## Finding the biaxial strain in the (10-10) plane that gives BN (wurtzite) its target Debye temperature

The question for BN (wurtzite) is at which biaxial strain in the (10-10) plane its Debye temperature reaches 1935.8 K, within 4.0 K. We are answering it with PBEsol calculations in Quantum ESPRESSO 7.5. We can carry out the calculations at -3.6, -2.4, -1.2 and 0 %, and at no other settings.

We started at 0 % and got 1908.2 K.

A value that is too low from the very end of the range narrows things down to one side. Our next run therefore used -1.2 %, and it returned 1937.0 K. That result falls inside the tolerance, which completes the search.